For Cd6Te2SeS3 (P3m1) I looked for the strain along [11-20] under uniaxial stress that gives a uniaxial stress of -0.457 GPa, accepting a deviation of up to 0.070 GPa. The calculations were done with PBEsol in VASP 6.6.1. For this check, calculations are possible at -1.5, -0.75, +0.75 and +1.5 % only, and I cannot add intermediate settings.

My first setting was -0.75 %, which gives -0.249 GPa.

Status: the value is too high. From physics, more stretching needs more tensile stress. I therefore ran -1.5 % next, which returned -0.582 GPa.

Conclusion: no available setting gives -0.457 GPa within tolerance. The results for -1.5 % and -0.75 %, which sit next to each other, fall on either side of it. -1.5 % comes closest with -0.582 GPa. Interpolating linearly between the two, I expect the target at about -1.22 %.